Calculations with MACE-MPA-0 in MACE were used to find the pressure that brings the lattice parameter a of Ti2SnPb3O9 (P4/mmm) to 3.9862 Å within 0.0040 Å. The computed settings are restricted to 0, 3, 6 and 12 GPa.

The search starts at 0 GPa, with a result of 4.0321 Å.

The result is too high. The side of the next step is fixed by the fact that pressure usually shortens the lattice parameters, and the run at 3 GPa gave 4.0084 Å.

A linear estimate based on the last two runs gives about 5.8 GPa. Of the available settings, 6 GPa is closest. It yields 3.9868 Å.

The result agrees with the target of 3.9862 Å within the tolerance, so no further runs were made.